Among 11 crystals of space group P3m1 that contain sulfur, one with a formation energy of −0.4397 eV/atom, within 0.0200 eV/atom, is sought. Each candidate gets its own PET-OMAD-S calculation in UPET 0.3.1. The mean atomic mass is already known for every candidate and is listed below.

| candidate | mean atomic mass (u) |
|---|---|
| Mg2Zn3Hg3S8 | 69 |
| Zn8SeS7 | 52 |
| Mg5CdTe3S3 | 59 |
| Hg8SeS7 | 119 |
| Cd8SeS7 | 75 |
| Mg2Hg2SeS3 | 78 |
| Zn2HgTeS2 | 87 |
| Cd2Hg2SeS3 | 100 |
| Zn3HgS4 | 66 |
| MgPbSeS | 86 |
| ZnBeS2 | 35 |

The choice follows earlier results for crystals of space group P3m1 that contain sulfur: those with a higher mean atomic mass mostly have a higher formation energy as well. Starting with Zn3HgS4: −0.6426 eV/atom. To raise the result, the next crystal has a higher mean atomic mass: MgPbSeS, at 86 u. Its calculation gives −0.7634 eV/atom. The result for MgPbSeS moved away from the target, against the rule of thumb, so the mean atomic mass is not all that counts. The search goes on. Since the value is too low, Hg8SeS7 is tried next for its higher mean atomic mass of 119 u. It gives −0.1873 eV/atom. The last two results give a linear estimate of about 105 u for the mean atomic mass. Among the remaining crystals Cd2Hg2SeS3 is closest, at 100 u. It gives −0.4015 eV/atom. Following a straight line through the last two results, a mean atomic mass of about 97 u should fit. Zn2HgTeS2, with 87 u, is the nearest remaining and gives −0.4334 eV/atom. That matches the target of −0.4397 eV/atom within the tolerance. Search done after five runs.